Here is how I looked for the shear strain between [110] and [001] that brings the band gap of SiC (zinc blende) to 2.37 eV, within 0.01 eV. All runs used DD-RSH-CAM in VASP. For the geometries, I used structures relaxed with r2SCAN. The setup allows runs at 0, +0.75, +1.5 and +2.25 %, but not at any other setting.

At 0 %, the first result was 2.46 eV. After the first result came back too high at an end of the range, the search could only go one way. +0.75 % was next in line and returned 2.42 eV.

Going by a straight line through the last two points, about +1.69 % should hit the target. The nearest setting, +1.5 %, gave 2.37 eV. That was close enough, so the search ended after three runs.